**Finding the share of Te replaced by Se at which MgGa2Te4 (I-4) reaches a target band gap**

To find the share of Te replaced by Se that brings the band gap of MgGa2Te4 (I-4) to 2.909 eV (tolerance 0.080 eV), we ran a series of RS-DDH calculations in VASP. Structural relaxation had been carried out beforehand with PBEsol. Only the settings 0, 25, 50, 75 and 100 % are accessible in the present set of runs.

At 50 %, the initial calculation yields 2.377 eV.

This is too low. Since one run does not show which direction to take, a second run was made at 0 %, giving 2.084 eV.

That step moved away from the target. Reversing direction to 75 % yields 2.668 eV.

The last step went in the right direction but not far enough, so we continued to 100 %, which gives 3.082 eV.

Linear interpolation between the results for the adjacent settings 75 % and 100 % reaches the target of 2.909 eV at about 90 %, but no available setting lies there. Both results fall outside the tolerance, and the closer one, 3.082 eV, belongs to 100 %.